The task was to set the pressure so that NiSi (Pnma) had a density of 6.08 g/cm³, within 0.02 g/cm³. Calculations with SevenNet-l3i5 in SevenNet answered it. The available settings were 0, 3, 6 and 12 GPa. No others could be used.

The first run was at 3 GPa. It gave 6.01 g/cm³. So far the result was too low. It is known that pressure raises the density. That pointed to 12 GPa as the next setting. The run gave 6.25 g/cm³. A straight line through the last two runs reached the target at about 5.6 GPa. The nearest available setting was 6 GPa. It gave 6.09 g/cm³. The target of 6.08 g/cm³ was met at 6 GPa, with 6.09 g/cm³. That took three runs.